# Tuning the strain along [110] under uniaxial stress to reach a chosen band gap for ZrO2 (P4_2/nmc)

Using PBE in GPAW 26.7.0, we searched for the strain along [110] under uniaxial stress at which the band gap of ZrO2 (P4_2/nmc) equalled 3.88 eV within 0.01 eV. Calculations were limited to the settings 0, +1, +2 and +3 %.

At +3 %, the first calculation gave 3.79 eV. With the first run at the end of the available range and its result too low, every remaining candidate lay on one side. We took +1 % next and obtained 3.97 eV.

Treating the last two results as lying on a straight line gave an estimate of about +2.0 %, so the next run was made at +2 %, yielding 3.88 eV. This fell within the tolerance, so the search was complete after three runs.